We look among 11 crystals of space group F-43m for one with a formation energy of −0.51 eV/atom, within 0.08 eV/atom. The formation energy is calculated with PBEsol in VASP, one candidate after another.

The table below lists the mean nearest-neighbour distance of each candidate, as known from earlier calculations.

| candidate | mean nearest-neighbour distance (Å) |
|---|---|
| CsNaGeBr6 | 2.69 |
| TiPd5 | 2.68 |
| GdMgIr4 | 2.77 |
| MgZrRuSn | 2.87 |
| LaScFe4 | 2.64 |
| YScFe4 | 2.61 |
| AlNiRhRu | 2.54 |
| Ag2HgBi | 3.04 |
| KLaHfSnO6 | 2.20 |
| CaNbSnPbO6 | 2.17 |
| KLiMoCl6 | 2.59 |

For crystals of space group F-43m, earlier results indicate that the formation energy is mostly higher where the mean nearest-neighbour distance is larger. The choice of candidates follows this trend.

For CsNaGeBr6, the first candidate, the calculation yields −1.09 eV/atom. We are below the target, so a crystal with a larger mean nearest-neighbour distance comes next. For MgZrRuSn, with 2.87 Å, the value is −0.24 eV/atom. If the value changed linearly with the mean nearest-neighbour distance, the target would lie at about 2.81 Å. Of the candidates still open, GdMgIr4 (2.77 Å) is the closest, and it gives −0.50 eV/atom. With this value inside the tolerance, the search is complete after three runs, and this crystal is the one sought.